Using PBEsol in VASP 6.6.1, we search for the strain along [100] under uniaxial stress that gives CoIrRuW (Pmmm) a transverse strain of 0.548 %, within 0.050 %. The settings available for the runs were -1.5, -0.75, +0.75 and +1.5 %, and no others.

We start at -0.75 %, which gives 0.257 %.

The value so far is too low. Since a crystal that is stretched in one direction usually shrinks across it, the next setting should lie on the side that corrects this, so we try -1.5 %, which gives 0.521 %. With this result inside the tolerance, we can stop the search.